### Finding a wanted density of states near the Fermi level among crystals of two elements

The aim is to find, among 9 crystals of two elements, a crystal whose density of states near the Fermi level is 0.578 states/eV per atom within 0.030 states/eV per atom. We use optB88-vdW in VASP 6.6.1 and calculate one candidate at a time. Structure relaxation had been done separately, with r2SCAN+D3(BJ). For guidance, the table below gives the known mean atomic mass of each candidate.

\begin{tabular}{lrr}
\hline
candidate & structure & mean atomic mass (u) \\
\hline
W2N3 & P6\_3/mmc & 81.9 \\
BiI & P6\_3/mmc & 167.9 \\
RuBr3 & P6\_3/mcm & 85.2 \\
TaSe2 & R-3m & 113.0 \\
NbTe2 & CdI2 type & 116.0 \\
BiI & zinc blende & 167.9 \\
ZrTe2 & R-3m & 115.5 \\
BiI & rock salt & 167.9 \\
NbTe2 & C2/m & 116.0 \\
\hline
\end{tabular}

Earlier results for crystals of two elements show that those with a higher mean atomic mass mostly have a higher density of states near the Fermi level. This guides the choice of candidates.

The search begins with BiI (rock salt). Its calculated density of states near the Fermi level is 0.845 states/eV per atom. We need a lower value, so we choose NbTe2 (CdI2 type) with its lower mean atomic mass of 116.0 u. It gives 0.687 states/eV per atom. Too high, so we pick a lower mean atomic mass. For TaSe2, with 113.0 u, we get 0.568 states/eV per atom. This crystal meets the target of 0.578 states/eV per atom, so the search stops after three runs.